### Search for the biaxial strain in the (001) plane that gives V3GeN (Cmcm) a target volume per atom

At which biaxial strain in the (001) plane does the volume per atom of V3GeN (Cmcm) come to 12.07 Å³, within 0.03 Å³? Calculations with r2SCAN, run in VASP, are used to answer this. Calculations are possible at 0, +1.2, +2.4 and +3.6 % and at no other setting.

First, 0 % is tried, giving 11.75 Å³. So far the result is too low. It is known that stretching a crystal usually gives it more volume. The next setting was therefore +2.4 %, which gave 12.08 Å³. The target of 12.07 Å³ is met within the tolerance. The search is complete after two runs.